### ZrC (NiAs type): adjusting pressure to obtain a required lattice parameter a

This brief records a search for the pressure that brings the lattice parameter a of ZrC (NiAs type) to 3.373 Å, to within 0.005 Å, using PBE as implemented in CP2K 2026.2. The admissible settings are limited to 0, 5, 10 and 15 GPa.

The search begins at 0 GPa, which gives 3.382 Å.

At this stage the result is too high. It is known that pressure usually shortens the lattice parameters. The search therefore moves to 10 GPa, where the value is 3.338 Å.

The results at 0 GPa and 10 GPa enclose the target. The next run, at 5 GPa, gives 3.359 Å.

No available setting meets the tolerance. The target of 3.373 Å lies between the results for 0 GPa and 5 GPa, which are neighbouring settings, yet neither result is close enough. The nearest is 0 GPa, with 3.382 Å. Linear interpolation between the two results reaches the target at about 2.0 GPa.